Sought is the biaxial strain in its plane at which GeSb2Te4 (single layer) has a film height of 10.764 Å (within 0.020 Å). Calculations with PET-OMAD-S in UPET are used for this. Runs may be carried out at 0, +0.75, +1.5 and +3 %, and at no other settings.

The first run is made at 0 %, and 10.873 Å is obtained. Too high a value was returned by the first run, made at an extreme setting. This left settings on a single side, of which +1.5 % was taken next. It gave 10.674 Å. From a straight line through the last two results, the target is expected near +0.82 %. The run is made at +0.75 % and gives 10.775 Å. Since the tolerance is satisfied, the search stops at this point, after three runs.